### Finding a suitable mean nearest-neighbour distance among crystals of space group R3 that contain oxygen

The aim is to find, among 10 crystals of space group R3 that contain oxygen, a crystal with a mean nearest-neighbour distance of 2.0200 Å, allowing 0.0050 Å. Calculations with r2SCAN in the unnamed code are done for one candidate after another. Each candidate's mean atomic mass, known beforehand, appears in the table below.

```
candidate      mean atomic mass (u)
AlGa3O6                          33
TiFe2BiO6                        46
Zn4SiGeSn2O12                    40
MgHf2ZnO6                        54
Sc5Ga3O12                        31
HfCd2SnO6                        62
TiZn2SnO6                        39
LiTiSnBiO6                       48
Mg2HfGeO6                        40
AlGa2InO6                        38
```

For crystals of space group R3 that contain oxygen, earlier results indicate that the mean nearest-neighbour distance is mostly larger where the mean atomic mass is higher. This relation helps in choosing which candidate to try. We begin with TiZn2SnO6, for which the calculation gives 1.9588 Å. Being below the target, this result leads us to LiTiSnBiO6, which has a higher mean atomic mass of 48 u. The calculation returns 2.0191 Å. The search thus ends with this crystal, which matches the target of 2.0200 Å within the tolerance. In total it took two runs.